The aim is an in-plane stress of 7.127 GPa for Mg2SiO4 (P-3m1), within 0.800 GPa, and the setting to vary is the biaxial strain in the (10-10) plane. Each run is a PBEsol calculation in VASP 6.6.1. My calculations are limited to the following settings: -3, -1.5, +1.5 and +3 %.

I begin at −1.5 %, which gives −4.138 GPa. Since the value is too low and more stretching needs more tensile stress, I shift to +1.5 %. The result there is 3.856 GPa. Drawing a straight line through the last two results, I expect the target near +2.7 %. I take the closest available setting, +3 %, and get 7.343 GPa. This is near enough to 7.127 GPa, and the search is finished.

For reference, here are all of these runs in the order I carried them out.

| strain (%) | in-plane stress (GPa) |
|---|---|
| −1.5 | −4.138 |
| 1.5 | 3.856 |
| 3 | 7.343 |